## Step by step: reaching a chosen density in ThB6 (Pm-3m) by changing the biaxial strain in the (001) plane

Here we search for the biaxial strain in the (001) plane that gives ThB6 (Pm-3m) a density of 6.909 g/cm³, with a tolerance of 0.020 g/cm³, by running r2SCAN+SOC calculations in the unnamed code. Runs are available at -1.6, -0.8, 0, +0.8 and +1.6 % and at no other settings.

The first run, at 0 %, gives 7.112 g/cm³. Our current value is too high. Because stretching a crystal usually lowers its density, the next run uses +0.8 %, and the result is 7.008 g/cm³.

A straight line through the last two runs reaches the target at about +1.56 %. The nearest available setting is +1.6 %, which gives 6.906 g/cm³. This result is close enough to the target, so the search stops after three runs.